Calculations with r2SCAN in VASP 6.6.1 are used to find the biaxial strain in the (100) plane that brings the band gap of HfTi3O8 (Cmmm) to 2.365 eV within 0.003 eV. Calculations are available only at the following settings: -3, -1.5, 0, +1.5 and +3 %.

A first calculation at +3 % yields 2.238 eV.

The first run, at the extreme setting, fell short of the target. The search is thus confined to one side, and the next run, at +1.5 %, gives 2.299 eV.

Drawing a straight line through the two most recent results gives an estimate of about -0.1 %. At 0 %, the nearest setting available, the value is 2.353 eV.

The change was in the correct direction but insufficient, so the search continues further to -1.5 %, where the value is 2.366 eV.

This is within the tolerance of the target, and the search ends.

The table below lists each run described above, in the order performed.

| strain (%) | band gap (eV) |
|---|---|
| 3 | 2.238 |
| 1.5 | 2.299 |
| 0 | 2.353 |
| -1.5 | 2.366 |